We search among 14 crystals of space group Fmm2 for one with a maximum zone-centre phonon frequency without LO shift of 366 cm⁻¹. A difference of 10 cm⁻¹ is allowed. Each candidate is calculated in turn with PET-OMat-S in UPET. The mean nearest-neighbour distance of every candidate is known from earlier calculations. Here they are.

```
candidate    mean nearest-neighbour distance (Å)
HfW5Si9                                     2.60
In8AsN7                                     2.21
ZrTa3Si2                                    2.64
Fe2CoNiB2                                   2.13
Ga2Au2Te3Se                                 2.54
HfTa3Si2                                    2.63
FeNi3B2                                     2.13
Al3Cu2Pt                                    2.46
TaW7N8                                      2.21
PtIr7                                       2.73
AlCo2Ni2Si7                                 2.32
Co3PdB2                                     2.16
Al3Cu2Ag                                    2.54
TiTa3Si2                                    2.60
```

Among crystals of space group Fmm2, a larger mean nearest-neighbour distance mostly goes with a lower maximum zone-centre phonon frequency without LO shift. Earlier results show this. It guides our choice.

The search begins with Co3PdB2, which gives 493 cm⁻¹. Too high. We need a larger mean nearest-neighbour distance, so we take AlCo2Ni2Si7 (2.32 Å). It gives 392 cm⁻¹. This is too high. So we pick a crystal with a larger mean nearest-neighbour distance: Al3Cu2Pt, with 2.46 Å. It gives 370 cm⁻¹. With this crystal the search is complete.